**Finding a crystal with a chosen refractive index among crystals of four elements**

Among 12 crystals of four elements, we look for one with a refractive index of 2.242 within 0.030, calculating the refractive index with PBEsol in the unnamed plane-wave code for one candidate at a time.

Earlier calculations give the band gap of each candidate, as the following table lists.

```
candidate   structure  band gap (eV)
Sc2InCu3O6       C2/m            1.8
Li2In2SeS3         C2            2.0
Na2BeSnS4         I-4            2.3
Ga3InC6N12         R3            1.9
La2AlInO6         R-3            4.1
Ga3AsP2O12         C2            3.8
LiAgB2S4          I-4            1.9
MgZnIn4O8       F-43m            1.6
LiAgB2O4          I-4            2.6
Li6BrClO2      P4/mmm            4.5
LiAgB2Se4         I-4            1.8
BaAlGaO4         P6_3            3.6
```

Earlier results for crystals of four elements show that those with a larger band gap mostly have a lower refractive index. This guides the choice of candidates.

We calculate Li6BrClO2 first and obtain 1.861. The value falls short of the target, so we move to Ga3AsP2O12, whose band gap of 3.8 eV is smaller. It gives 1.699. For Ga3AsP2O12, the result departs from the target despite the rule of thumb. The band gap alone does not determine the outcome. We continue with Li2In2SeS3, whose band gap is smaller at 2.0 eV, because the last result is too low. This yields 2.320. A straight line through the last two results crosses the target at a band gap near 2.2 eV. We therefore calculate Na2BeSnS4, whose band gap of 2.3 eV is closest, and get 2.243. Na2BeSnS4 meets the target with 2.243, after four runs.